### The formation energy of crystals of space group R-3 and the choice of one crystal to match a target

We searched among 10 crystals of space group R-3 for one with a formation energy of -2.10 eV/atom, within 0.05 eV/atom, calculating the formation energy of one candidate at a time with PBE+U in VASP 6.6.1. The known mean atomic mass of each candidate is given below.

```
candidate   mean atomic mass (u)
BaVB2O6                    30.59
La2CoNiO6                  49.14
ScCrB2O6                   21.46
KCr8O13                    30.14
Cr3FeO7                    29.44
SrV2P2O8                   29.19
Nd8GdIr6                  164.30
Mn8AgO13                   34.33
BaMn6CoO12                 35.89
Cr7PtO12                   37.55
```

The choice was guided by earlier results for crystals of space group R-3: among them, a higher mean atomic mass mostly came with a higher formation energy.

A first run was made for SrV2P2O8, giving -2.82 eV/atom. Since the value was below the target, the search moved to a higher mean atomic mass with La2CoNiO6, at 49.14 u, which gave -2.59 eV/atom. The value lay below the target, so the search moved to a higher mean atomic mass. For Nd8GdIr6, with 164.30 u, the calculation gave -0.63 eV/atom. The search was closed after three runs. Based on what had been computed and on the rule that steered the choice of candidates, a mean atomic mass between 49.14 u and 164.30 u was expected for the wanted crystal. No untried candidate fell between those bounds. The result nearest to the goal was -2.59 eV/atom, obtained for La2CoNiO6.